## ZrTiSe4 (single layer): adjusting share of Se replaced by Te to obtain a required mean nearest-neighbour distance

The aim is to find the share of Se replaced by Te at which ZrTiSe4 (single layer) attains a mean nearest-neighbour distance of 2.579 Å (tolerance 0.005 Å). Calculations with PET-OMAD-S in UPET are used to answer this. The admissible settings are limited to 0, 12.5, 50, 75 and 100 %.

A first calculation is made at 100 %, with the result 2.789 Å.
An extreme setting was used for the first run, and the resulting value exceeded the target. The remaining settings all lie on one side of it. Of these, 75 % came next and gave 2.702 Å.
The straight line through the previous two results meets the target at about 40 %. Taking the nearest available setting, 50 %, the value obtained is 2.650 Å.
From the last two runs, a linear estimate puts the target at approximately 16 %. The nearest setting that can be used is 12.5 %, which gives 2.588 Å.
The last step went in the right direction but not far enough, so 0 % is tried next. It gives 2.576 Å.
This lies within the tolerance, and the search ends here.